**Matching a target density among crystals with the cubic Laves structure**

The target was a density of 10.063 g/cm³, within 0.300 g/cm³, among 11 crystals with the cubic Laves structure. Each candidate was calculated separately with LDA in SIESTA 5.4.2. The known values of mean atomic mass for the candidates were:

```
candidate  mean atomic mass (u)
ZrZn2                        74
ZnAu2                       153
TiZn2                        60
Cu2Pt                       107
NaCu2                        50
HfIr2                       188
HfMo2                       123
HfZn2                       103
SrRh2                        98
ZrV2                         64
HfNi2                        99
```

For crystals with the cubic Laves structure, earlier results showed that the density was mostly higher where the mean atomic mass was higher. The search made use of this.

1. The search started with NaCu2, for which the result was 5.828 g/cm³.
2. The result fell short of the target, and SrRh2, whose mean atomic mass was 98 u, was chosen for its higher mean atomic mass. It gave 9.002 g/cm³.
3. From the last two results, a straight line gave a mean atomic mass of roughly 114 u for the target. Cu2Pt, with 107 u, was nearest among those left and gave 14.734 g/cm³.
4. Following a straight line through the two latest results, the target lay at a mean atomic mass of about 100 u. HfNi2, at 99 u, was the nearest of those left and gave 12.780 g/cm³.

After four runs, the search was closed with no crystal found. The guiding rule and the earlier results placed the mean atomic mass of the wanted crystal between 98 u and 99 u. No candidate left to try lay in this interval. The nearest value obtained was 9.002 g/cm³, for SrRh2.